Which of 17 crystals of space group I-42d has a band gap of 1.67 eV, within 0.10 eV? We compute the band gap one candidate at a time with r2SCAN in VASP. The geometries come from an earlier PBE relaxation. Each candidate with its known mean atomic mass:

```
candidate  mean atomic mass (u)
AgInTe2                   119.5
InAlN2                     42.5
NaCrN2                     25.8
SiO2                       20.0
LiBS2                      20.5
ScCuSe2                    66.6
KInSe2                     78.0
Ge2SiN4                    32.8
CuPbP2                     83.2
InAgS2                     71.7
ScInN2                     46.9
CuInS2                     60.6
GaInN2                     53.1
LiAgF2                     38.2
InCuTe2                   108.4
AlCuTe2                    86.4
Al2BiSb                    96.2
```

Following earlier results for crystals of space group I-42d, in which a higher mean atomic mass mostly came with a smaller band gap, the choice is made accordingly.

The search begins with CuPbP2, at 0.00 eV. Since the value is too low, we pick GaInN2 with its lower mean atomic mass (53.1 u) and obtain 0.65 eV. Below the target, hence Ge2SiN4 next, whose mean atomic mass of 32.8 u is lower. Result: 2.81 eV. The last two results, joined by a straight line, suggest a mean atomic mass of roughly 43.5 u. The remaining candidate nearest to it, InAlN2 at 42.5 u, yields 1.72 eV. That is within tolerance. This crystal is the one looked for, and the search ends.